# Biaxial strain in the (001) plane as a control on the minimum direct gap of TaNbO5 (Pm)

At which biaxial strain in the (001) plane does the minimum direct gap of TaNbO5 (Pm) come to 4.041 eV, within 0.020 eV? Calculations with HSE06@PBE in GPAW are used to answer this. Relaxation of the crystal structures had been done beforehand with PBEsol. Runs are possible at 0, +1, +2 and +3 % only, so the answer has to be one of these settings.

At 0 %, the first run yields 4.273 eV.

A value above the target came from the very first run, which used an extreme setting. Only the settings on the opposite side are left, and +2 % is tried next, giving 3.907 eV.

The last two runs, joined by a straight line, point to about +1.3 %. The run is made at +1 %, the nearest available setting, with a result of 4.041 eV.

With this value inside the tolerance, the search stops after three runs.